For K2Ba3Sr3 (R3m), I searched for the share of Sr replaced by Ca that gives a volume per atom of 57.690 Å³ within 0.400 Å³, using calculations with PBE in Quantum ESPRESSO. I could only run the calculations at 0, 33.3, 66.7 and 100 %.

I began with a run at 100 %, which gave 56.301 Å³.

Since I had started at one end of the range and the result was too low, I could only move in one direction. I chose 66.7 % next, and it gave 58.495 Å³. I found no setting that works. The neighbouring settings 66.7 % and 100 % give results on either side of 57.690 Å³, yet both are outside the tolerance. Of the two, 66.7 % comes closest with 58.495 Å³, and a linear estimate puts the target at about 79 %.